**Locating a crystal with a set degree of spin polarisation near the Fermi level among crystals that contain manganese**

Which of 14 crystals that contain manganese has a degree of spin polarisation near the Fermi level of 49 %, within 4 %? The degree of spin polarisation near the Fermi level is calculated with vdW-DF2 in SIESTA, one candidate at a time. The structures used here were relaxed with PBEsol in advance.

For all candidates the mean atomic mass is known and listed below.

| candidate | mean atomic mass (u) |
|---|---|
| MnFeNiPt (Pmmm) | 91.1 |
| MnAuSb (P4/nmm) | 124.6 |
| MnFe2NiPt2 (P4/mmm) | 102.6 |
| MnNiPdPt (Pmmm) | 103.8 |
| MnPt7 (Cmmm) | 177.6 |
| Ti2MnFeO6 (R3) | 30.3 |
| Ti2MnCrO6 (R3) | 29.9 |
| Mn3Ga (Pm-3n) | 58.6 |
| MnFe2Pd5Pt2 (P4mm) | 108.9 |
| MnSb (NiAs type) | 88.3 |
| MnCo2Si (Heusler) | 50.2 |
| Mn2CoPd (P4/mmm) | 68.8 |
| MnFe2Co5Pt2 (P4mm) | 85.1 |
| MnFe3NiPt (Pm) | 79.4 |

Among crystals that contain manganese, those with a higher mean atomic mass have mostly had a lower degree of spin polarisation near the Fermi level in earlier results, and the search uses this. The search starts with MnFeNiPt, which gives 8 %. The value falls short of the target, so the next candidate has a lower mean atomic mass. MnCo2Si, at 50.2 u, gives 100 %. Drawing a straight line through the two most recent results points to a mean atomic mass of roughly 72.9 u. Among the candidates left, Mn2CoPd lies closest, at 68.8 u, and its calculation returned 50 %. This is within the tolerance, and the search stops at this crystal after three runs.